# Target electron affinity search in films with (100) faces that contain oxygen

Among 11 films with (100) faces that contain oxygen, we look for an electron affinity of 5.2 eV, to within 0.1 eV, running r2SCAN in VASP 6.6.1 for one candidate after another. Known values of the band gap, from earlier calculations, for each candidate:

| candidate | crystal structure | film | band gap (eV) |
|---|---|---|---|
| TiWO5(100) | Pmn2_1 | 5.7 Å | 2.0 |
| PbHBrO(100) | Pnma | 10.9 Å | 3.3 |
| SiGeO4(100) | P2_1 | 13.0 Å | 2.0 |
| Zn2AgBO4(100) | I-42m | 11.8 Å | 1.0 |
| SrBiClO2(100) | Cmcm | 8.5 Å | 2.0 |
| SnSiO4(100) | Pmn2_1 | 5.9 Å | 2.0 |
| SiO2(100) | I4_1/amd | 7.0 Å | 5.2 |
| Sr2ZrTiO6(100) | I4/m | 11.2 Å | 3.4 |
| KNa2AsO4(100) | I-42m | 5.7 Å | 4.0 |
| ThAgPO(100) | P4/nmm | 7.9 Å | 0.3 |
| SrCaTi2O6(100) | I-42m | 8.1 Å | 2.8 |

The choice is guided by earlier results for films with (100) faces that contain oxygen: where the band gap is larger, the electron affinity is mostly smaller.

First up: Zn2AgBO4(100), with an electron affinity of 5.6 eV.

That is too high, so a crystal with a larger band gap is next: SiGeO4(100), whose band gap is 2.0 eV. It gives 5.2 eV.

That matches the target of 5.2 eV, so this is the crystal the search was looking for. Total: two runs.